## Selecting among crystals that contain copper a crystal with a chosen maximum zone-centre phonon frequency without LO shift

In this example we ask which of 11 crystals that contain copper has a maximum zone-centre phonon frequency without LO shift of 156.05 cm⁻¹, within 9.00 cm⁻¹. The maximum zone-centre phonon frequency without LO shift is calculated for one candidate at a time, using PBEsol in VASP 6.6.1. Before we begin, we collect the known values of mean atomic mass for all candidates in a table.

```json
[
  {"candidate": "Cu3SbTe4 (Pm-3m)", "mean atomic mass (u)": 102.85},
  {"candidate": "AlCu (Fd-3m)", "mean atomic mass (u)": 45.26},
  {"candidate": "AlCu3 (P4/mmm)", "mean atomic mass (u)": 54.41},
  {"candidate": "TiAlCu2 (Heusler)", "mean atomic mass (u)": 50.49},
  {"candidate": "ZnCu2SiSe4 (I-42m)", "mean atomic mass (u)": 67.06},
  {"candidate": "Al4CuRu (I422)", "mean atomic mass (u)": 45.42},
  {"candidate": "CuBiPI (R3m)", "mean atomic mass (u)": 107.60},
  {"candidate": "CuSiSb2 (P4/mmm)", "mean atomic mass (u)": 83.79},
  {"candidate": "CsCu2I3 (Cmcm)", "mean atomic mass (u)": 106.78},
  {"candidate": "NiCu2Ir (P4mm)", "mean atomic mass (u)": 94.50},
  {"candidate": "CuBr (zinc blende)", "mean atomic mass (u)": 71.72}
]
```

Among crystals that contain copper, a higher mean atomic mass has mostly gone together with a lower maximum zone-centre phonon frequency without LO shift in earlier results. This helps us decide which candidate to try next.

The first candidate is Al4CuRu, with a calculated maximum zone-centre phonon frequency without LO shift of 366.57 cm⁻¹. The result exceeds the target. Following the rule of thumb, we move to a higher mean atomic mass and calculate CsCu2I3, whose mean atomic mass is 106.78 u. The result is 158.45 cm⁻¹. This crystal therefore meets the target of 156.05 cm⁻¹, and the search is complete. It took two runs.